Which of 8 crystals of three elements has a volume per atom of 13.2 Å³, within 0.7 Å³? The volume per atom is calculated with PBE in VASP 6.6.1, one candidate at a time. For all candidates, the mean atomic mass is known in advance:

| candidate | mean atomic mass (u) |
|---|---|
| HoCo3Si7 (R-3c) | 49 |
| LiPTe2 (R3m) | 73 |
| TiMo2C3 (P-6m2) | 46 |
| AlIn5Ni2 (P2/m) | 90 |
| Zn3Cu2Au7 (P-62m) | 142 |
| Ta2Nb3N5 (R-3m) | 71 |
| SnPbCl4 (R-3m) | 78 |
| LaSb2As3 (P-6m2) | 101 |

The mean atomic mass serves as a guide here, since earlier results for crystals of three elements show that a higher mean atomic mass mostly comes with a larger volume per atom. TiMo2C3 comes first and gives 10.5 Å³. Below the target. Next is HoCo3Si7, whose mean atomic mass is higher at 49 u, with a result of 13.4 Å³. The crystal fits the target 13.2 Å³. The search is finished.